Search among crystals that contain aluminium for a target formation energy

This report tracks a search among 11 crystals that contain aluminium for a formation energy of −0.56 eV/atom within 0.06 eV/atom, using SevenNet-l3i5 in SevenNet 0.13.0, one candidate per run.

Earlier calculations have already provided the mean nearest-neighbour distance of every candidate:

| candidate | structure | mean nearest-neighbour distance (Å) |
|---|---|---|
| AlAg2BSe4 | I-4 | 2.283 |
| AlGaCoPd | P4mm | 2.531 |
| Al3CuIr | P3m1 | 2.495 |
| TiAlSb2 | P-4m2 | 2.709 |
| AlGaIn2As4 | Amm2 | 2.550 |
| Nb4AlN3 | P6_3/mmc | 2.283 |
| CaHfAl2O6 | I-42m | 1.961 |
| TiAlWMo | F-43m | 2.731 |
| AlGaIn2O4 | P-3m1 | 2.070 |
| Al8Ni5Cu2Ir | Cmmm | 2.512 |
| Al3Co | Cu3Au type | 2.677 |

Earlier results show that for crystals that contain aluminium the mean nearest-neighbour distance and the formation energy mostly rise together: a larger mean nearest-neighbour distance, a higher formation energy. The choice follows this rule.

Starting with Al3CuIr, we obtain a formation energy of −0.63 eV/atom. This is too low, so next is a crystal with a larger mean nearest-neighbour distance: Al8Ni5Cu2Ir, with 2.512 Å. It gives −0.60 eV/atom. The target of −0.56 eV/atom is met, and the search ends with this crystal.